## The biaxial strain in the (001) plane that brings AlB2PN2 (I-4m2) to the wanted strain normal to the plane

I search for the biaxial strain in the (001) plane that gives AlB2PN2 (I-4m2) a strain normal to the plane of 0.81 %, within 0.20 %. The runs use PBE in VASP. The available runs cover -2.4, -1.2, +1.2 and +2.4 %, with nothing in between.

The first run, at +2.4 %, gives -1.58 %. So far the value comes out too low. I choose -1.2 % next because a crystal that is stretched in a plane usually gets thinner across it, and it gives 0.78 %. That is within the tolerance, and the search stops here.